# Finding the shear strain between [001] and [100] at which CuPbF6 (P-1) reaches a target band gap

I ask at which shear strain between [001] and [100] the band gap of CuPbF6 (P-1) reaches 1.689 eV, within 0.001 eV, and answer this with HSEsol calculations in the unnamed plane-wave code. The geometries come from an earlier relaxation with PBEsol, not from the method used for the properties. Only the settings 0, +0.75, +1.5 and +2.25 % could be computed, so the answer has to be chosen from among them.

I begin at 0 %, where I find 1.623 eV. I began at an extreme of the setting range and obtained a value below the target. That left settings on one side only, and I continued with +1.5 %, which yielded 1.692 eV.

With the target bracketed by 0 % and +1.5 %, I try +0.75 %, which lies between the two, and find 1.689 eV. This is close enough to 1.689 eV to meet the tolerance, and I stopped there.